Using MACE-MPA-0 in MACE 0.3.16, we searched for the share of Br replaced by I at which the density of Li4BrCl3 (R-3m) equalled 2.645 g/cm³ within 0.020 g/cm³. Calculations were limited to the settings 0, 33.3, 66.7 and 100 %.

The first run, at 33.3 %, gave 2.545 g/cm³. Too low, but one run alone did not reveal which way to move. A run at 100 % followed and gave 2.744 g/cm³. The linear estimate from the last two runs was about 67 %. The closest setting available was 66.7 %, and it gave 2.643 g/cm³. The result was close enough to 2.645 g/cm³, within the tolerance, and the search stopped here.

Each of the runs above appears in the table below, listed in the order of calculation.

```
share replaced (%)  density (g/cm³)
33.3                          2.545
100                           2.744
66.7                          2.643
```